We looked for an effective hole mass of 0.584 mₑ, within 0.040 mₑ, among 11 crystals of three elements. One candidate at a time was calculated with PBE in CP2K. For each candidate, the minimum direct gap has been calculated previously. The values are collected below.

| candidate | structure | minimum direct gap (eV) |
|---|---|---|
| Mg2PbSe3 | P-3m1 | 1.165 |
| LiSbS2 | P-3m1 | 1.157 |
| Si3Pb2C5 | C2 | 1.988 |
| Al2GaP3 | P3m1 | 1.972 |
| Ba3Sc2S6 | I4/mmm | 1.159 |
| Al4GaAs5 | R3m | 1.108 |
| CdPb5Te6 | C2/m | 0.936 |
| Hf2GeO6 | P-3m1 | 2.273 |
| AlGa3P4 | P-43m | 1.729 |
| MgV2O6 | C2/m | 2.645 |
| TaNO | P2_1/c | 2.204 |

Earlier results for crystals of three elements show that those with a larger minimum direct gap mostly have a larger effective hole mass. This trend guides the choice of candidates.

Mg2PbSe3 was calculated first and gave an effective hole mass of 0.305 mₑ. To raise the result, the next candidate needed a larger minimum direct gap. AlGa3P4, with 1.729 eV, gave 0.234 mₑ. Contrary to the rule of thumb, AlGa3P4 moved the result away from the target. Factors other than the minimum direct gap must also play a part. Since the value was below the target, we chose a crystal with a larger minimum direct gap. The choice was Al2GaP3, at 1.972 eV, which gave 0.281 mₑ. The value was too low. The next candidate, TaNO, has a larger minimum direct gap of 2.204 eV, and it gave 1.219 mₑ. From the last two results, a linear estimate puts the target at a minimum direct gap of roughly 2.047 eV. Among those left, Si3Pb2C5 is nearest with 1.988 eV. It yielded 0.605 mₑ. It is therefore the crystal that was looked for. The search required five runs.